# Finding the pressure that gives TiSi2GeO8 (P3m1) a chosen change in volume per atom

Calculations with PBEsol in Quantum ESPRESSO seek the pressure at which the change in volume per atom of TiSi2GeO8 (P3m1) equals -7.127 %, within 0.400 %. Calculations are available only at 5, 10, 15 and 20 GPa.

The first run, at 15 GPa, gives -9.672 %.

The result is too low. A second run at 5 GPa shows the direction. It gives -3.756 %.

By a linear estimate, the target lies at about 10.7 GPa. The run is made at 10 GPa, the nearest possible setting. It yields -6.925 %.

The result lies within the tolerance. No further runs were needed.